## Selection of a crystal by ionisation energy from films with (010) faces that contain tellurium

The aim is to find, among 11 films with (010) faces that contain tellurium, one with an ionisation energy of 5.467 eV, within 0.030 eV. Candidates are calculated one after the other with PBEsol in the unnamed code.

Previous calculations provide the following band gap for the candidates.

| candidate | crystal structure | film | band gap (eV) |
|---|---|---|---|
| Mg2Zn2CdTe5(010) | Imm2 | 8.9 Å | 1.9 |
| Zn4CdTeSe4(010) | Imm2 | 4.1 Å | 1.5 |
| Mg2Cd3Te3Se2(010) | Cm | 8.9 Å | 1.8 |
| Bi2Sb2Te5S(010) | Cm | 4.3 Å | 1.3 |
| GeSn4Te2S3(010) | R3m | 6.2 Å | 0.4 |
| Pb5Te2Se2S(010) | R3m | 8.8 Å | 1.0 |
| Sb4Te3Se3(010) | C2/m | 8.3 Å | 0.9 |
| Sc2TeS2(010) | Immm | 7.6 Å | 1.0 |
| ZnCd3HgTe5(010) | Cm | 6.8 Å | 1.4 |
| Mg2Zn3Te5(010) | R3m | 6.6 Å | 2.0 |
| ZnCd2Hg3Te3S3(010) | Cm | 19.5 Å | 0.2 |

Previous results on films with (010) faces that contain tellurium indicate that the ionisation energy is mostly higher when the band gap is larger. This trend directs the search.

The calculation for ZnCd3HgTe5(010) comes first and yields 5.163 eV. Too low. A crystal with a larger band gap is chosen, Mg2Zn2CdTe5(010) (1.9 eV), and gives 5.458 eV. This crystal is the one sought, and the search stops after two runs.